Question: at which share of Rb replaced by Ag does the band gap of RbBr (rock salt) reach 4.258 eV, within 0.200 eV? We answer this with PBEsol calculations in FLEUR. The list of possible settings is fixed: 0, 25, 50, 75 and 100 %. Runs at other settings are not possible.

The search begins at 50 %, with a result of 0.998 eV. Too low so far. We do not yet know which way to move, so we test 25 %. This gives 1.413 eV.

The direction was right, but the step was too small. The next run is at 0 %, and it gives 4.226 eV. The result falls within the tolerance. The search is done, with three runs in total.